Biaxial strain in the (0001) plane and the effective hole mass of WSeS (P6_3mc)

This section records a search for the biaxial strain in the (0001) plane at which the effective hole mass of WSeS (P6_3mc) equals 0.56 mₑ to within 0.01 mₑ. All runs used LDA in PySCF. All calculations start from structures that I relaxed earlier with PBE+D3(BJ). The answer has to come from runs at -2, -1, 0, +1 and +2 %, as I cannot run at any other setting.

I started at 0 %, which gives 0.59 mₑ. That is too high, and one run does not show which way to go, so I made a second run at +1 %. It gives 0.56 mₑ. The run at +1 % gives 0.56 mₑ and meets the target of 0.56 mₑ, after two runs.